This section describes a search: at which biaxial strain in its plane does the maximum zone-centre phonon frequency without LO shift of WS2 (single layer) come to 431.6 cm⁻¹, within 1.0 cm⁻¹? The calculations were done with PBE, using GPAW 26.7.0. For this question the available settings are -2, -1, 0, +1 and +2 %. Intermediate values cannot be run.

Our starting point is 0 %, which gives 427.2 cm⁻¹.

Since the result is too low and the direction is not yet known, a second run follows at +2 %, giving 416.7 cm⁻¹.

A straight line through the last two runs reaches the target at about -0.8 %. The nearest available setting is -1 %, which gives 432.1 cm⁻¹.

This meets the target of 431.6 cm⁻¹ within the tolerance, so no further runs are needed.